Among 16 crystals that contain arsenic, we want one with a band gap of 0.34 eV, accepting a deviation of up to 0.05 eV. The candidates are run one by one with LDA+SOC in GPAW. The crystal structures were relaxed beforehand with PBEsol, a different method from the one used for these values.

The mean atomic mass is already known for each candidate and is listed in the table below.

```
candidate           mean atomic mass (u)
AlIn3As2P2 (Cm)                    72.90
GaInSbAs (R3m)                     95.31
Al3AsP2 (P3m1)                     36.30
Ga3As2P (Pmn2_1)                   65.00
Ga3As2P (Pmm2)                     65.00
AlGa3As2P2 (Cm)                    55.99
GaBAs2 (P3m1)                      57.59
Ga4As3P (Amm2)                     66.83
ZnSiAs2 (I-42d)                    60.83
Ga2AsP (P3m1)                      61.34
GaInSbAs (P3m1)                    95.31
Al3Ga3As2N4 (P3m1)                 41.33
Al3As2P (Imm2)                     43.63
Al2Ga2AsP3 (P3m1)                  45.16
Al2GaAs3 (P3m1)                    58.08
Ga3In3As2N4 (P3m1)                 63.29
```

Within crystals that contain arsenic, earlier results link a higher mean atomic mass to a smaller band gap in most cases. This relation shapes the choice of candidates. A first run for Ga3As2P (Pmm2) yields 0.65 eV. The target lies lower, so we went to a crystal with a higher mean atomic mass: Ga4As3P, at 66.83 u, which gives 0.52 eV. The result is above the target, which points to a crystal with a higher mean atomic mass. Next is AlIn3As2P2 (72.90 u), giving 0.37 eV. The result lies close enough to 0.34 eV, which makes this crystal the one we wanted. The search ended after three runs.